## Screening crystals with the Heusler structure that contain silicon for a chosen net spin moment per atom

Among 9 crystals with the Heusler structure that contain silicon, we look for a net spin moment per atom of 0.244 μB within 0.030 μB. Candidates are run one after another, with LDA in FLEUR. All crystal structures had been relaxed with PBEsol before these calculations. For each candidate, the density of states near the Fermi level is known from earlier calculations:

```
candidate  DOS within 0.2 eV of the Fermi level (states/eV per atom)
CoNi2Si                                                        1.259
MnCo2Si                                                        0.383
MnNi2Si                                                        0.726
MnGa2Si                                                        0.974
CrCo2Si                                                        0.739
MnAg2Si                                                        0.381
MnRh2Si                                                        0.552
VMn2Si                                                         0.834
Co2RuSi                                                        1.622
```

For crystals with the Heusler structure that contain silicon, those with a higher density of states near the Fermi level mostly have a smaller net spin moment per atom. We use this to choose the next candidate.

First candidate: MnNi2Si, with 0.874 μB. Too high. Next is CoNi2Si, whose density of states near the Fermi level is higher, at 1.259 states/eV per atom. The result is 0.247 μB. This crystal fits, and the search is done after two runs.